**Finding the pressure that gives TaNbC2 (P-3m1) a chosen lattice parameter c**

At which pressure does the lattice parameter c of TaNbC2 (P-3m1) reach 8.79 Å, within 0.01 Å? Calculations with r2SCAN in VASP answer this. Calculations are available only at the following settings: 0, 4, 8, 12 and 16 GPa.

A first run at 0 GPa yields 8.86 Å. The value so far is too high. Since pressure usually shortens the lattice parameters, the next setting should lie on the side this indicates, so we try 8 GPa. It gives 8.79 Å. That is close enough to 8.79 Å, and the search stops after two runs.